Target: a transverse speed of sound of 2.210 km/s within 0.200 km/s, among 13 crystals that contain aluminium. Each candidate is calculated in turn with r2SCAN in VASP 6.6.1.

Known mean atomic mass of the candidates:

```
candidate           mean atomic mass (u)
TiAl2O5 (Cmcm)                     22.73
AlCd2AgS4 (I-42m)                  60.99
Al2CuAgTe4 (I-4)                   91.97
AlN (P4_2/mnm)                     20.49
Al3GaRu2 (C2)                      58.80
Al2BAsP2 (I-4m2)                   33.61
AlBN2 (P3m1)                       16.45
AlIn3Sb3N (P3m1)                   93.84
AlNi (Pmmn)                        42.84
AlN (R3m)                          20.49
Al4GaAs3N2 (I-4m2)                 43.04
Al2NiRu (Heusler)                  53.43
Ti6AlSnC2 (Fm-3m)                  45.69
```

In earlier results for crystals that contain aluminium, the transverse speed of sound is mostly lower where the mean atomic mass is higher. Candidates are chosen accordingly.

AlN (R3m) comes first and gives 6.405 km/s.

To bring the value down, Al2CuAgTe4 with a higher mean atomic mass (91.97 u) is calculated next: 2.042 km/s.

This crystal meets the target 2.210 km/s within the tolerance and ends the search after two runs.